Let us find the biaxial strain in the (10-10) plane at which Si4Sn (R-3m) reaches an in-plane stress of -3.5 GPa, to within 0.4 GPa. We try settings one at a time, calculating each with UPET at the PET-OMat-S level. The available settings are limited to -2.4, -1.2, +1.2 and +2.4 %.

The first run, at +1.2 %, gives 1.8 GPa. The value so far is too high. Since more stretching needs more tensile stress, the next setting should be -1.2 %. It gives -1.8 GPa. From the last two results, a straight line suggests about -2.3 %. So we try -2.4 %, the nearest available setting. The result is -3.8 GPa. That is close enough to the target of -3.5 GPa, and we can stop.

The table below lists every run described above, in the order in which it was made.

```
strain (%)  in-plane stress (GPa)
1.2                           1.8
-1.2                         -1.8
-2.4                         -3.8
```